# Picking, from crystals of space group R-3c, a crystal with a chosen band gap

Among 8 crystals of space group R-3c, we search for one with a band gap of 4.592 eV within 0.080 eV, calculating each candidate separately with HSE06 in VASP 6.6.1. Structural relaxation was not part of these runs: it had been done before with PBE. The candidates, with their known mean atomic mass, are:

\begin{tabular}{lr}
\hline
candidate & mean atomic mass (u) \\
\hline
In2O3 & 55.53 \\
CoCO3 & 23.79 \\
LaAlO3 & 42.78 \\
Al2O3 & 20.39 \\
YScO3 & 36.37 \\
LuCrO3 & 54.99 \\
Ga2O3 & 37.49 \\
InF3 & 42.95 \\
\hline
\end{tabular}

For crystals of space group R-3c, a higher mean atomic mass mostly goes with a smaller band gap, as earlier results show. We use this to choose.

The first candidate is Al2O3, whose band gap comes out as 7.691 eV. To bring the value down, LaAlO3 is calculated (mean atomic mass 42.78 u, higher): 5.547 eV. The last two results, joined by a straight line, point to a mean atomic mass of about 52.75 u. Nearest among those left is LuCrO3 (54.99 u), which yields 4.558 eV. Here we have found the crystal in question, and no further run is needed.